### Searching crystals of space group Imma for a given mean nearest-neighbour distance

Which of 9 crystals of space group Imma has a mean nearest-neighbour distance of 1.771 Å, within 0.010 Å? The mean nearest-neighbour distance is calculated with rigid-ion Morse in LAMMPS, one candidate at a time.

Known mean atomic masses of the candidates:

```
candidate  mean atomic mass (u)
MgZrO3                     32.7
SrZrO3                     45.4
BaZrO3                     55.3
CrFeCoO4                   33.0
CaZrO3                     35.9
BaSrO2                     64.2
Zn2SnO4                    44.8
Mg2SiO4                    20.1
SrSnO3                     50.9
```

Among crystals of space group Imma, earlier results show a common trend: the higher the mean atomic mass, the larger the mean nearest-neighbour distance, in most cases. This trend directs the search. The calculation for MgZrO3, the first candidate, gives a mean nearest-neighbour distance of 2.052 Å. This is too high, so a crystal with a lower mean atomic mass is taken next: Mg2SiO4, with 20.1 u. It gives 1.770 Å. This crystal is the one sought, and the search ends.